Search over the biaxial strain in the (001) plane for CaIrO3 (Cmcm), target mean nearest-neighbour distance 2.088 Å, tolerance 0.001 Å. Method SevenNet-l3i5, program SevenNet. Settings that can be run are limited to -0.8, 0, +0.8 and +1.6 %.

First run at 0 %: 2.092 Å. With the value too high, -0.8 % is taken next, since stretching a crystal usually moves its atoms apart. Obtained: 2.088 Å. The target was 2.088 Å, and this result is within tolerance. Done.